Target lattice parameter a of GaInCu2O4 (C2/m) and the pressure that yields it

Calculations with r2SCAN in the unnamed code determine at which pressure the lattice parameter a of GaInCu2O4 (C2/m) comes to 11.589 Å within 0.004 Å. The available settings are limited to 0, 2.5, 5 and 7.5 GPa.

A first run at 0 GPa gives a value of 11.615 Å.
The current value is too high. Since pressure usually shortens the lattice parameters, the next run uses 2.5 GPa and gives 11.589 Å.
The result meets the target of 11.589 Å within the tolerance, so the search stops after two runs.